# A numerical search through crystals that contain oxygen for a wanted volume per atom

Aim: a crystal among 13 crystals that contain oxygen with a volume per atom of 17.808 Å³, within 0.300 Å³. Method: r2SCAN+rVV10 in VASP 6.6.1, one candidate at a time. The mean atomic mass is already known for each candidate:

| candidate | structure | mean atomic mass (u) |
|---|---|---|
| CrHg2O4 | C2/c | 74 |
| La2MgO4 | I4/mmm | 52 |
| SnO | Pbcm | 67 |
| Hg2WO4 | C2/c | 93 |
| SiGe3O8 | Pmmm | 31 |
| ZnCdO2 | R3m | 52 |
| W2MoO9 | P-3m1 | 51 |
| Ca3PbO | Pm-3m | 69 |
| NaMgBO3 | C2/c | 18 |
| CrTeO6 | Amm2 | 34 |
| ReO3 | ReO3 type | 59 |
| NbO | Pm-3m | 54 |
| SeO2 | Aea2 | 37 |

In earlier results for crystals that contain oxygen, the ones with a higher mean atomic mass have mostly shown a larger volume per atom. This guides which candidate I try next.

1. I start with La2MgO4. Its volume per atom comes out as 13.402 Å³.
2. The value is below the target. I move to Ca3PbO, whose mean atomic mass is higher (69 u), and obtain 22.616 Å³.
3. I estimate with a straight line through the last two results that the target lies at a mean atomic mass of about 60 u. The nearest remaining candidate, ReO3 (59 u), gives 13.298 Å³.
4. Linear estimate from the last two results: the target at a mean atomic mass near 64 u. The closest remaining candidate is SnO, with 67 u, and it yields 17.694 Å³.

That matches the target of 17.808 Å³ within the tolerance, and I stop after four runs.